Finding the biaxial strain in its plane that gives NbWS4 (single layer) the wanted film height

Here we search for the biaxial strain in its plane at which the film height of NbWS4 (single layer) equals 3.056 Å to within 0.004 Å, using PBE in Quantum ESPRESSO. The settings we can compute are limited to 0, +1.2, +2.4 and +3.6 %.

We start at 0 %, which gives 3.142 Å.

A first run at the outermost setting gave a value that was too high. The only way to go from there is toward the other end, so we tried +2.4 % next and got 3.084 Å.

A straight line through the last two runs reaches the target at about +3.6 %. The nearest available setting is +3.6 %, which gives 3.058 Å.

That is within the tolerance, so the search stops here.